The target is a volume per atom of 34.27 Å³ for PbTe (rock salt), within 0.02 Å³, and the variable to adjust is the strain along [110] under uniaxial stress. Each run was a calculation with N12 in VASP. Because the available runs cover just 0, +0.75, +1.5 and +2.25 %, the question can only be answered to the resolution of these settings.

I started at +0.75 %, which gives 34.24 Å³.

It is known that stretching a crystal usually gives it more volume. As the result up to this point was too low, this pointed towards +1.5 %, which gave 34.33 Å³. The search found no setting within the tolerance. The results for +0.75 % and +1.5 %, which are neighbours, lie on either side of the target of 34.27 Å³. Of these, +0.75 % is closer, with 34.24 Å³. By linear interpolation, the target would be reached at about +1.00 %.